The question here is which of 13 crystals that contain lutetium has a band gap of 3.50 eV, within 0.20 eV. The band gap is calculated with PBEsol in VASP, one candidate at a time.

We begin from the mean nearest-neighbour distance of each candidate, known from earlier calculations and shown in the table below.

| candidate | structure | mean nearest-neighbour distance (Å) |
|---|---|---|
| Lu3NiPt2Bi3 | Imm2 | 2.7685 |
| LuAlSi2O7 | C2/c | 1.7029 |
| LuScP2O8 | I-4m2 | 1.6569 |
| LuTiN2 | P4/mmm | 2.2230 |
| LuTaSi2O8 | I-4m2 | 1.7138 |
| LuVS4 | I4_1/amd | 2.2222 |
| LuYZr2Hf4 | Pmm2 | 3.1246 |
| LuTa2AlO8 | P2 | 1.9351 |
| Lu2O3 | P6/mmm | 2.2068 |
| LuY3Al2O9 | P31m | 2.0115 |
| LuZnAgP2 | P3m1 | 2.5252 |
| La4LuSc3Si4 | C2/m | 2.9682 |
| La3Lu4YO12 | Pm | 2.2184 |

Earlier results for crystals that contain lutetium show that those with a larger mean nearest-neighbour distance mostly have a smaller band gap. This guides the choice of the next candidate. A first calculation for LuTiN2 yields a band gap of 0.00 eV. The result is too low. Following the rule of thumb, we pick LuScP2O8, which has a smaller mean nearest-neighbour distance of 1.6569 Å, and obtain 4.46 eV. Joining the two most recent results by a straight line, the target should lie at a mean nearest-neighbour distance of roughly 1.7788 Å. We therefore try LuTaSi2O8 (1.7138 Å) and obtain 3.53 eV. The result agrees with 3.50 eV within the tolerance, so this is the crystal that was sought.